Which value of the thickness of a film with (110) faces gives GaSb (zinc blende) the required ionisation energy

In this exercise we ask at which thickness of a film with (110) faces the ionisation energy of GaSb (zinc blende) reaches 4.76 eV, within 0.02 eV. We answer it with HSE06@PBE calculations in GPAW. The structures used here were relaxed beforehand with LDA. For this exercise, a calculation can be done at 4.3, 8.6, 12.8 and 17.1 Å, but not in between or beyond these values.

As a starting point we take 4.3 Å, which gives 5.09 eV.

We began at one end of the range and got a value above the target. The search can only continue in one direction now. Trying 8.6 Å gives 4.77 eV. That is close enough to the target of 4.76 eV, and we can stop.